Among 17 crystals of space group F-43m, a crystal with a minimum direct gap of 4.67 eV ± 0.20 eV is sought. Candidates are calculated one after another using the unnamed plane-wave code at the r2SCAN level.

For each candidate, the formation energy has been obtained in earlier calculations. These values are listed here.

```
candidate   formation energy (eV/atom)
LaAgPbTeO6                      -1.527
CsAgMoS4                        -0.637
TiMnRhGe                        -0.545
SiSn6O8                         -1.672
BaLaAgTeO6                      -2.009
CaLaAgTeO6                      -1.897
Al5CuSe8                        -0.907
Mg4SiGeO8                       -2.791
LaAlSnPbO6                      -2.530
CsCuMoS4                        -0.724
LiAlCo4Se8                      -0.565
BaSrHfTiO6                      -3.526
LaHfAlPbO6                      -3.114
BaSrHfPbO6                      -2.752
TiSiO4                          -3.092
BaSrZrSnO6                      -3.036
Mg4HfSiO8                       -3.105
```

The choice of candidates is guided by earlier results for crystals of space group F-43m, in which a higher formation energy mostly goes with a smaller minimum direct gap.

TiMnRhGe was calculated first and yielded 0.55 eV. As the last result is too low, TiSiO4, with a lower formation energy (-3.092 eV/atom), was calculated next and gave 4.79 eV. The target of 4.67 eV is thereby met within the tolerance, and this crystal is identified as the one sought.